Calculations with PET-OMat-S in UPET were used to find the strain along [1-100] under uniaxial stress at which the volume per atom of Nb3VSe6 (P6_322) came to 20.66 Å³, to within 0.01 Å³. Runs were available for 0, +0.75, +1.5 and +2.25 %, and only for these.

The first run, at 0 %, gave 20.44 Å³.

+1.5 % was run next and gave 20.58 Å³. It lay on the side indicated by physics, since stretching a crystal usually gives it more volume and the value so far had been too low.

A straight line through the last two runs reached the target at about +2.36 %. The nearest available setting was +2.25 %, which gave 20.66 Å³.

The search ended here, since the result was within the tolerance.